For MgGeAs2 (I-42d), the share of As replaced by Sb giving a formation energy of -0.358 eV/atom, within 0.010 eV/atom, is located through HSE06 calculations in VASP 6.6.1. Only the following settings are available for runs: 0, 25, 50, 75 and 100 %.

The search begins at 100 %, with a result of -0.133 eV/atom. The first run already used a setting at the end of the range, and its value came out too high. That leaves only the settings on one side of it, so the next run uses 75 %. It gives -0.180 eV/atom. Right direction, too short a step. At 25 % the result is -0.290 eV/atom. Not far enough yet. A run further on, at 0 %, gives -0.359 eV/atom. With this result inside the tolerance, the search ends. It took four runs.

The table gives every run from the preceding steps, ordered as they were performed.

```
share replaced (%)  formation energy (eV/atom)
100                                     -0.133
75                                      -0.180
25                                      -0.290
0                                       -0.359
```